The task: find the pressure that gives ZrHf2N2 (R3m) a lattice parameter c of 23.35 Å, within 0.02 Å. We use r2SCAN in VASP. Only the settings 0, 2.5, 5 and 10 GPa are available for a run, and the search stays within them.

We start at 0 GPa and obtain 23.45 Å. The current result is too high. Since pressure usually shortens the lattice parameters, the next run moves to 5 GPa, which gives 23.27 Å. The last two runs, joined by a straight line, point to about 2.8 GPa. At 2.5 GPa, the nearest available setting, we find 23.36 Å. That is close enough to the target of 23.35 Å, and the search ends here.